A search over the strain along [110] under uniaxial stress for a wanted mean nearest-neighbour distance of Co (fcc)

We look for the strain along [110] under uniaxial stress that brings the mean nearest-neighbour distance of Co (fcc) to 2.4358 Å within 0.0020 Å, calculating with PBEsol in VASP 6.6.1. We can perform runs at -1.5, -1, -0.5 and 0 %, but at no other settings.

At 0 %, the starting point, the calculation gives 2.4485 Å. So far the result is too high. It is known that stretching a crystal usually moves its atoms apart. The search therefore continues with -1 %, and the calculation returns 2.4236 Å. A linear estimate from the last two points puts the target near -0.51 %, so the run is made at -0.5 %, the closest setting available, and gives 2.4358 Å. That is within the tolerance, and no further run is needed.